Using PBE in Quantum ESPRESSO, we look for the biaxial strain in the (0001) plane that brings the minimum direct gap of Sc3InN4 (R-3m) to 1.77 eV, within 0.01 eV. Keep in mind, though, that runs are possible at -0.8, 0, +0.8 and +1.6 % and nowhere in between.

Beginning at 0 %, the result is 1.66 eV.

We're too low, and we need a second point to see the trend, so we run at -0.8 %. The result is 1.60 eV.

Following a straight line through the last two results lands us near +1.47 %. Running at the closest setting, +1.6 %, we get 1.77 eV.

That is close enough, and with three runs made the search is finished.